The question is at which share of Cl replaced by Br the density of CuCl (zinc blende) reaches 5.13 g/cm³, within 0.05 g/cm³. I answered it with LDA calculations in SIESTA 5.4.2. The settings available are 0, 25, 50, 75 and 100 %. No other values can be run.

A first calculation at 75 % comes out at 5.37 g/cm³. Too high, but a single run doesn't show the trend. A second run at 50 % gives 5.13 g/cm³. The result is within the tolerance around the target, which ends the search after two runs.